We search for the share of N replaced by C that gives HfN (rock salt) a density of states near the Fermi level of 0.240 states/eV per atom within 0.006 states/eV per atom. The density of states near the Fermi level is calculated with LDA in GPAW 26.7.0. Only the settings 0, 25, 50, 75 and 100 % are available for calculation.

Run 1 is at 0 % and gives 0.297 states/eV per atom. At the starting setting, which lies at one end of the range, the value came out too high. All remaining candidates lie on one side of this setting. Of these, 25 % was run next. Its result is 0.251 states/eV per atom. A larger step in the same direction is needed. The run at 50 % gives 0.220 states/eV per atom. The search ends without a setting that meets the tolerance. The two neighbouring settings 25 % and 50 % bracket the target of 0.240 states/eV per atom. Their results both lie outside the tolerance. The closest result is 0.251 states/eV per atom, obtained with 25 %. Interpolating linearly between them gives about 34 %.